The aim was to find, among 8 crystals of three elements, a crystal whose formation energy equals −0.32 eV/atom to within 0.07 eV/atom. Each candidate was calculated in turn using PBE+U in VASP 6.6.1. The candidates and their known mean atomic masses are listed in the table below.

```json
[
  {"candidate": "EuCo8P5", "structure": "Pmmn", "mean atomic mass (u)": 55.6},
  {"candidate": "Li6FeO4", "structure": "P1", "mean atomic mass (u)": 14.7},
  {"candidate": "Rb2V6O13", "structure": "C2/m", "mean atomic mass (u)": 32.6},
  {"candidate": "Na5Cr2F13", "structure": "C2/m", "mean atomic mass (u)": 23.3},
  {"candidate": "Eu5Zn5In", "structure": "P-6m2", "mean atomic mass (u)": 109.2},
  {"candidate": "Cs4V2O5", "structure": "C2/c", "mean atomic mass (u)": 64.9},
  {"candidate": "V2Tl4O7", "structure": "P-3m1", "mean atomic mass (u)": 79.3},
  {"candidate": "Gd3Al8Rh3", "structure": "Immm", "mean atomic mass (u)": 71.2}
]
```

Among crystals of three elements, earlier results show that a higher mean atomic mass generally goes with a higher formation energy. This trend guided the choice of candidates.

1. The first candidate, Na5Cr2F13, gave a formation energy of −2.85 eV/atom.
2. The result lies below the target. The next candidate, Eu5Zn5In, has a higher mean atomic mass (109.2 u) and gave −0.27 eV/atom.

This crystal thus satisfies the target of −0.32 eV/atom and concludes the search.